The question here is which pressure brings the lattice parameter c of SnPbTeSe (R3m) to 21.158 Å within 0.020 Å. It is answered with PBEsol calculations in VASP 6.6.1. The choice is limited to 0, 1, 2 and 3 GPa, because runs were possible only at these settings.

The first run, at 0 GPa, gives 21.445 Å. Up to this point the value was too high. It is known that pressure usually shortens the lattice parameters, so the search moved to 1 GPa and obtained 21.303 Å. A straight line through the last two runs reaches the target at about 2.0 GPa. The nearest available setting is 2 GPa, which gives 21.169 Å. This meets the target within the tolerance, which ended the search.